**Finding the biaxial strain in the (0001) plane that gives AlGaO3 (R3) a chosen band gap**

We want to find the biaxial strain in the (0001) plane at which AlGaO3 (R3) has a band gap of 3.5 eV, with a tolerance of 0.1 eV. To do this, we run PBE+D3 calculations in SIESTA at several settings. Keep in mind that a different method, PBEsol, was used to relax the crystal structures before these calculations were done. The available settings are 0, +1, +2 and +3 %. Any answer therefore has to be one of these values.

We begin at +3 % and obtain 3.3 eV. With the starting setting at one extreme and its result too low, the remaining options all lay in one direction. Following that direction, +1 % was run next and gave 3.7 eV.

A straight line through the last two runs reaches the target at about +2.0 %. The nearest available setting is +2 %, which gives 3.5 eV. This meets the target within the tolerance, and the search stops here. All together, three runs were made.